**Matching a chosen elastic constant C11 within crystals that contain scandium**

The question is which of 11 crystals that contain scandium has an elastic constant C11 of 172.04 GPa, to within 10.00 GPa. The elastic constant C11 is calculated for one candidate at a time with PBEsol in the unnamed code. Earlier calculations give the following values of formation energy for the candidates.

| candidate | structure | formation energy (eV/atom) |
|---|---|---|
| Ba2ScNbO6 | P4/mmm | −3.17 |
| ScAlBi2O6 | P-6m2 | −2.15 |
| LaScPb | I4/mmm | −0.52 |
| YSc2Ga2N5 | R-3m | −1.19 |
| ScAg | CsCl type | −0.31 |
| Sc3GaAs4 | P3m1 | −0.78 |
| YSc2In2N5 | R-3m | −1.09 |
| ScGa3O6 | R-3 | −2.26 |
| YSc2Al2N5 | R-3m | −1.60 |
| Sc2BiP | P6_3/mmc | −1.15 |
| Sc2Ni3S2 | R-3m | −0.85 |

Previous results suggest that, for crystals that contain scandium, the elastic constant C11 is mostly lower where the formation energy is higher. Candidates are picked with this in mind.

The first candidate is ScAlBi2O6, and its elastic constant C11 comes out as 194.99 GPa. That is too high, so a crystal with a higher formation energy is next: YSc2Al2N5, whose formation energy is −1.60 eV/atom. It gives 406.91 GPa. YSc2Al2N5 went the wrong way, contrary to the rule of thumb. Clearly formation energy does not settle the matter on its own, and we carry on. Since that is too high, LaScPb is run next for its higher formation energy (−0.52 eV/atom). It gives 82.54 GPa. The last two results, joined by a straight line, point to a formation energy of about −0.82 eV/atom. Running Sc2Ni3S2 (−0.85 eV/atom), the nearest remaining, gives 175.35 GPa. That is the one. Four runs in all.